We are given 10 films that contain indium and need one with a surface energy of 0.686 J/m², to within 0.050 J/m². Candidates are calculated one by one using r2SCAN in the unnamed plane-wave code.

For each candidate, the mean nearest-neighbour distance from earlier calculations is listed here.

| candidate | crystal structure | film | mean nearest-neighbour distance (Å) |
|---|---|---|---|
| ScAlIn2N4(010) | Cm | 6.8 Å | 1.9544 |
| MgGaInO4(11-20) | R3m | 5.0 Å | 1.9387 |
| In4CuAg(100) | I422 | 10.2 Å | 2.7351 |
| InAgSe2(110) | I-42d | 8.8 Å | 2.5651 |
| AlInBi2(010) | Amm2 | 12.1 Å | 2.9262 |
| In5Sb2AsP2(010) | Cm | 8.7 Å | 2.6063 |
| AlGaInP3(010) | Imm2 | 5.9 Å | 2.3880 |
| Al2InN3(11-20) | P3m1 | 9.8 Å | 1.8892 |
| YSc3InN5(110) | I4mm | 9.2 Å | 2.2171 |
| InPt3(311) | Cu3Au type | 6.0 Å | 2.7030 |

Here we rely on earlier results for films that contain indium, in which a larger mean nearest-neighbour distance mostly goes together with a lower surface energy.

1. We begin with Al2InN3(11-20) and obtain 1.714 J/m².
2. To bring the result down, the search picks a crystal with a larger mean nearest-neighbour distance: InAgSe2(110) (2.5651 Å). It gives 0.352 J/m².
3. The last two results, joined by a straight line, point to a mean nearest-neighbour distance of about 2.3994 Å. Nearest among those left is AlGaInP3(010) (2.3880 Å), which yields 0.931 J/m².

Here the search ends without a result. By the rule that guided it and the outcome of the three runs, the wanted mean nearest-neighbour distance lies between 2.3880 Å and 2.5651 Å. Since none of the untried candidates falls in that interval, there is nothing left to compute. The closest value obtained was 0.931 J/m², for AlGaInP3(010).